The task: find the pressure at which HfTi2TaSi8 (Pm) has a density of 6.78 g/cm³, within 0.02 g/cm³. We calculate with PBEsol in VASP 6.6.1. We treat the settings as a discrete list: 0, 2, 4, 6 and 8 GPa. A run at any value outside this list is not possible.

The first run, at 0 GPa, gives 6.44 g/cm³.
So far the result is too low. We know that pressure raises the density. This points us to 4 GPa, and the run there gives 6.61 g/cm³.
A straight line through the last two runs reaches the target at about 8.0 GPa. The nearest available setting is 8 GPa, which gives 6.77 g/cm³.
This result meets the target within the tolerance, and the search ends.

For reference, the table sets out all the runs so far, from first to last.

<table>
<tr><th>pressure (GPa)</th><th>density (g/cm³)</th></tr>
<tr><td>0</td><td>6.44</td></tr>
<tr><td>4</td><td>6.61</td></tr>
<tr><td>8</td><td>6.77</td></tr>
</table>